We searched 12 crystals that contain mercury for a band gap of 2.60 eV (tolerance 0.09 eV), calculating one candidate after another with r2SCAN in VASP 6.6.1. Before the calculations, the structures were relaxed using PBE+D3(BJ). For all candidates the mean atomic mass is already available:

<table>
<tr><th>candidate</th><th>structure</th><th>mean atomic mass (u)</th></tr>
<tr><td>HgBiO2</td><td>P4mm</td><td>110</td></tr>
<tr><td>HgSnS3</td><td>R-3</td><td>83</td></tr>
<tr><td>HgO</td><td>Pnma</td><td>108</td></tr>
<tr><td>HgBiO2</td><td>R-3m</td><td>110</td></tr>
<tr><td>CaHg2As2</td><td>I4/mmm</td><td>118</td></tr>
<tr><td>HgAsSe3</td><td>C2/m</td><td>102</td></tr>
<tr><td>HgO</td><td>P3_221</td><td>108</td></tr>
<tr><td>HgH4C4N2Cl2</td><td>C2/m</td><td>27</td></tr>
<tr><td>HgBiO2</td><td>P6_3/mmc</td><td>110</td></tr>
<tr><td>HgS</td><td>P3_221</td><td>116</td></tr>
<tr><td>CaHg2P2</td><td>I4/mmm</td><td>101</td></tr>
<tr><td>TiHgBi2O6</td><td>P4mm</td><td>76</td></tr>
</table>

The choice is guided by earlier results for crystals that contain mercury: in these, a higher mean atomic mass usually comes with a smaller band gap.

1. The search starts with HgBiO2 (R-3m), giving 0.00 eV.
2. The result is below the target, so we moved to HgH4C4N2Cl2, whose mean atomic mass is lower at 27 u. It gives 2.63 eV.

This is the crystal sought, so the search ends here.